Which of 14 crystals that contain calcium has a minimum direct gap of 1.24 eV, to within 0.20 eV? To answer this, the minimum direct gap is calculated with HSE06@PBE in GPAW for one candidate at a time. The geometries were not optimised in this step, having previously been relaxed with PBEsol. The table below gives the mean atomic mass of every candidate, which is known in advance.

| candidate | structure | mean atomic mass (u) |
|---|---|---|
| CaCO3 | R-3c | 20 |
| Ba3CaTa2O9 | P-3m1 | 64 |
| KCaBi | P4/nmm | 96 |
| CaHgO2 | R-3m | 68 |
| Ca4PdO6 | R-3c | 33 |
| CaZrSnPbO6 | F-43m | 55 |
| BaCa2Sb2 | Cmc2_1 | 92 |
| CaF2 | rutile | 26 |
| BaCa2As2 | Cmc2_1 | 73 |
| CaZnTeSe | P3m1 | 78 |
| CaLiH3 | cubic perovskite | 10 |
| Ca2Si | antifluorite | 36 |
| Ca2NF | P-3m1 | 28 |
| Ca3NCl3 | Pm-3m | 34 |

Previous results for crystals that contain calcium indicate that the minimum direct gap is mostly smaller where the mean atomic mass is higher. This relation informs the selection.

The search begins with CaLiH3, whose minimum direct gap is calculated to be 3.78 eV. Being too high, this value points to a crystal with a higher mean atomic mass. Ca2Si, with 36 u, is calculated next and gives 1.13 eV. With this value, the crystal meets the target of 1.24 eV and the search is complete after two runs.